Calculations with PBEsol in VASP 6.6.1 were used to find at which thickness of a film with (11-20) faces the mean nearest-neighbour distance of AlAs (wurtzite) came to 2.402 Å, within 0.002 Å. The calculations could be set up only at the following settings: 4, 8, 12 and 16 Å.

At 12 Å, the first result was 2.436 Å. Since the result was too high and a single run did not show the direction, 8 Å was tried next. The value there was 2.428 Å. The step had been in the right direction but too short. A run at 4 Å, further along, gave 2.403 Å. This met the target within the tolerance. In all, three runs were made.